Screening crystals of space group Pna2_1 for a prescribed minimum direct gap

Among 10 crystals of space group Pna2_1, one is to be found whose minimum direct gap equals 5.67 eV within a tolerance of 0.10 eV. The candidates are calculated one after another, with PBE in VASP.

Earlier calculations provide the formation energy for every candidate, as given in the following table.

```
candidate  formation energy (eV/atom)
ZnSiN2                         -0.782
InAlN2                         -0.643
SiO2                           -2.811
MgSiAs2                        -0.310
GaCuO2                         -1.180
ScInN2                         -0.776
InCuO2                         -0.925
RbAlO2                         -2.544
SnO2                           -1.311
MgSiSb2                        -0.037
```

Earlier results for crystals of space group Pna2_1 show a tendency for a higher formation energy to go with a smaller minimum direct gap, and this tendency guides the search.

For MgSiAs2, taken first, the minimum direct gap comes out as 1.49 eV. As the result is too low, RbAlO2 is taken next, its formation energy of -2.544 eV/atom being lower. The calculation gives 3.74 eV. Since the result falls short of the target, the next candidate should have a lower formation energy. SiO2 is chosen (-2.811 eV/atom), and 5.62 eV is obtained. This result is within the tolerance of the target, so the search among the crystals is complete.